The task: find the strain along [100] under uniaxial stress at which Si8Ge7C (Amm2) has a volume per atom of 19.536 Å³, to within 0.020 Å³. We compute with PET-MAD-S 1.6 in UPET. Runs are possible at -2, -1, 0, +1 and +2 %, and at no other setting.

At 0 %, the first calculation yields 19.642 Å³.
The current result is too high. We use the fact that stretching a crystal usually gives it more volume and choose -2 % as the next setting. This run gives 19.418 Å³.
A linear estimate puts the target at about -0.9 %. The closest available setting is -1 %, which yields 19.531 Å³.
That is close enough to the target 19.536 Å³, and the search ends. It takes three runs in total.